Tuning the minimum direct gap of LaClO (P4/nmm) through the pressure

To find the pressure at which LaClO (P4/nmm) attains a minimum direct gap of 3.826 eV, within 0.008 eV, we performed a series of PBEsol+D3 calculations with SIESTA. Since runs are possible only at 0, 1.5, 3 and 4.5 GPa, the answer is restricted to these values.

The search started from 0 GPa, which gives a value of 3.883 eV. With the first run at the edge of the range giving too high a value, the search could continue in one direction only, and the run at 1.5 GPa then gave 3.831 eV. This value lies within the tolerance, so the search was complete after two runs.